To find which of 10 sheets that contain zirconium comes within 0.040 eV of an ionisation energy of 5.820 eV, I ran rev-vdW-DF2 in Quantum ESPRESSO for one candidate at a time. For each candidate, the mean nearest-neighbour distance is known from previous calculations:

\begin{tabular}{lrr}
\hline
candidate & form & mean nearest-neighbour distance (Å) \\
\hline
ZrNCl & single layer & 2.34 \\
ZrSe2 & 4 layers & 2.69 \\
ZrSn2S6 & single layer & 2.58 \\
ZrSnS4 & 2 layers & 2.56 \\
ZrSn3S8 & single layer & 2.58 \\
ZrHf2Se5S & 2 layers & 2.63 \\
ZrHfSe3S & 2 layers & 2.62 \\
Zr2Hf3S10 & 2 layers & 2.55 \\
ZrSnF6 & 2 layers & 2.09 \\
ZrS2 & 4 layers & 2.57 \\
\hline
\end{tabular}

Earlier results for sheets that contain zirconium show that those with a larger mean nearest-neighbour distance mostly have a lower ionisation energy. I used this to choose the candidates.

The first candidate is ZrSn3S8, with an ionisation energy of 6.763 eV. That is too high, so the next candidate has a larger mean nearest-neighbour distance: ZrSe2, at 2.69 Å. It gives 5.721 eV. A linear estimate through the last two results puts the mean nearest-neighbour distance at about 2.68 Å. The nearest remaining crystal, ZrHf2Se5S at 2.63 Å, gives 5.789 eV. So this crystal is the one that was wanted, and no further candidates need to be checked.